# Searching crystals that contain calcium for a wanted formation energy

Among 13 crystals that contain calcium, the task is to find one with a formation energy of -0.7878 eV/atom, within 0.1000 eV/atom. Candidates were run with LDA in GPAW 26.7.0, one by one. Below, each candidate is listed with its volume per atom as found in earlier calculations.

```
candidate	volume per atom (Å³)
CaNbSO2 (P4/mmm)	15.022
Ca2ZnWO6 (I4/m)	11.185
CaHfO3 (cubic perovskite)	13.172
CaCeCuO4 (Aem2)	11.926
CaLi2 (cubic Laves)	25.770
Ca2MgCd3Sb4 (Cm)	26.602
Ca2Pb (antifluorite)	34.016
Sr2CaTi3O9 (Cmmm)	11.364
CaCuO2 (P4/mmm)	11.096
Ba2CaPbO (P4/mmm)	28.003
CaYGeH (P-6m2)	20.844
CaBe2As2 (P-3m1)	16.783
CaGe2 (CdI2 type)	21.753
```

The choice is guided by earlier results for crystals that contain calcium. In these, crystals with a larger volume per atom mostly also have a higher formation energy.

1. The first candidate is CaYGeH, whose formation energy comes out at -0.5707 eV/atom.
2. Above the target, so the search turns to a smaller volume per atom. For CaBe2As2, with a volume per atom of 16.783 Å³, the result is -0.6663 eV/atom.
3. Drawing a straight line through the two most recent results gives a volume per atom of roughly 11.622 Å³. Among those left, Sr2CaTi3O9 (11.364 Å³) is nearest, and its result is -3.5081 eV/atom.
4. The last two results, joined by a straight line, suggest a volume per atom of about 16.551 Å³. The nearest candidate still available is CaNbSO2 at 15.022 Å³. It gives -2.5381 eV/atom.

No match found. The guiding rule and the data gathered point to a volume per atom from 15.022 Å³ to 16.783 Å³, and none of the remaining candidates has one in that interval. Closest so far: CaBe2As2, with -0.6663 eV/atom.